**Finding the share of Mn replaced by Fe that gives MnCoP (P-62m) the lattice parameter c we want**

We want the share of Mn replaced by Fe at which the lattice parameter c of MnCoP (P-62m) reaches 3.389 Å, within 0.002 Å, and we find it with PBEsol calculations in VASP. Here the calculations cover 0, 33.3, 66.7 and 100 % and no other settings.

Our first try is at 66.7 %, and it comes out at 3.407 Å. That lands above the target. To see which way to go, we run a second time at 0 % and get 3.389 Å. That is within the tolerance, so we stop here after two runs.